Selecting from crystals of space group R3m by elastic constant C12

The aim is to find which of 9 crystals of space group R3m has an elastic constant C12 of 133 GPa, within 4 GPa. The elastic constant C12 is calculated for one candidate at a time with PET-OMat-S in UPET 0.3.1. For each candidate, the volume per atom from earlier calculations is given below.

| candidate | volume per atom (Å³) |
|---|---|
| Ta4Nb3C7 | 11.315 |
| Al2Ga3Bi2Sb3 | 31.516 |
| Al2GaIn2As5 | 25.944 |
| Sc4Al2InN7 | 10.860 |
| CoCu2Pt2 | 13.438 |
| ZnCuTeS | 22.548 |
| Si7Sn3 | 24.706 |
| Y2Pt2BiSb | 24.825 |
| ZnSiCS | 14.236 |

The candidates are crystals of space group R3m. For such crystals of space group R3m, earlier results link a larger volume per atom with a lower elastic constant C12 in most cases. The choice relies on this link.

1. Ta4Nb3C7 is calculated first and gives 176 GPa.
2. The result is too high, so the next candidate has a larger volume per atom: ZnSiCS, at 14.236 Å³. It gives 55 GPa.
3. Joining the two most recent results by a straight line indicates a volume per atom of about 12.353 Å³. Among those left, CoCu2Pt2 (13.438 Å³) lies nearest and gives 134 GPa.

With this result the target of 133 GPa is met, and the search stops after three runs.